For TiH2 (fluorite), a volume per atom of 8.22 Å³ is wanted, with a tolerance of 0.40 Å³. The share of H replaced by F is changed from run to run, and the volume per atom is calculated each time with SevenNet-0 in SevenNet. The choice of settings is limited, since a run can be set up only at 0, 12.5, 62.5, 87.5 and 100 %.

First, the calculation is run at 62.5 %, giving 9.30 Å³. Here the result lies too high. To find out which way to go, a second run is needed, and it is made at 0 %. A value of 7.21 Å³ is obtained. If a straight line is drawn through the last two results, the target is reached at about 30 %. The run is made at the nearest available setting, 12.5 %, and gives 7.44 Å³. No available setting gives a result within the tolerance. The target, 8.22 Å³, falls between the results of 12.5 % and 62.5 %, which are adjacent settings. Of these, 12.5 % comes closest, with 7.44 Å³. If a straight line is drawn between the two results, it meets the target at roughly 33 %.